The target is a surface energy of 1.296 J/m² for Nb4N3 (I4/mmm), with a tolerance of 0.005 J/m². The thickness of a film with (100) faces is varied between runs, each calculated with PET-OMat-S in UPET. At settings other than 4.4, 6.5, 8.7 and 10.9 Å, no runs could be done.

At 6.5 Å, the first calculation yields 1.344 J/m². Being too high, the result calls for a change of setting whose direction is not yet known. The run at 4.4 Å gives 1.393 J/m².

The direction of the previous step is reversed, and the calculation at 8.7 Å gives 1.313 J/m². The last step went in the right direction but not far enough. The next run is at 10.9 Å, further along, and gives 1.299 J/m². Since this value satisfies the tolerance, the search terminates after four runs.